This search varies the biaxial strain in the (11-20) plane for Si3Ge5Sn2 (R3m) until its density comes within 0.007 g/cm³ of 4.597 g/cm³. Each run uses PBE in VASP. Runs are possible only at -2.25, -1.5, -0.75 and 0 %.

A run at 0 % opens the search with 4.551 g/cm³. Because stretching a crystal usually lowers its density, a value that is too low calls for a step toward -1.5 %. That run yields 4.652 g/cm³.

The linear estimate from the last two runs is about -0.68 %. We run at -0.75 %, the closest available setting, and get 4.601 g/cm³. The value falls within the tolerance. No further run is needed.